The target is an electron affinity of 4.27 eV ± 0.04 eV for MgZn2O3 (Imm2). The thickness of a film with (010) faces is varied, and each setting is evaluated with PBE in SIESTA. Of all conceivable settings, runs are possible only at 4.9, 9.8, 14.7 and 19.6 Å.

At 9.8 Å, the first calculation yielded 4.11 eV.

Being below the target, this value calls for a second run to show which way to go. At 19.6 Å, 4.36 eV was obtained.

The target lies between the results at 9.8 Å and 19.6 Å, so 14.7 Å, between the two, was tried next. It gave 4.27 eV.

With this result inside the tolerance, the search was concluded after three runs.